The question was which biaxial strain in the (001) plane brings the density of Cu2AgPt (P2/m) to 12.98 g/cm³, give or take 0.03 g/cm³. I answered it with EAM runs in LAMMPS. Keep in mind that the settings are limited to -1, 0, +1 and +2 %.

I began with a run at 0 %. It came out at 13.08 g/cm³.

The value is too high. From physics, stretching a crystal usually lowers its density. So the next run uses +2 %. The result is 12.75 g/cm³.

A linear estimate from the last two runs puts the target near +0.6 %. I used +1 %, the closest setting available. The result was 12.91 g/cm³.

I could not reach 12.98 g/cm³. The neighbouring settings 0 % and +1 % bracket it, but both results are outside the tolerance. +1 % is closest, with 12.91 g/cm³. A straight line between them crosses the target near +0.6 %.